Finding the biaxial strain in the (0001) plane that gives Al3Ga3SbAs5 (P3m1) the wanted strain normal to the plane

For Al3Ga3SbAs5 (P3m1), we search for the biaxial strain in the (0001) plane that gives a strain normal to the plane of 1.07 % within 0.10 %, calculating each setting with PBEsol in GPAW. Keep in mind that calculations are available only at -2, -1, +1 and +2 %, so the answer has to be one of these settings.

We start at −1 % and obtain 0.52 %.

So far the result is too low. Recall that a crystal that is stretched in a plane usually gets thinner across it. Following that, we try −2 % next and obtain 1.05 %. This is within the tolerance, so the search stops here.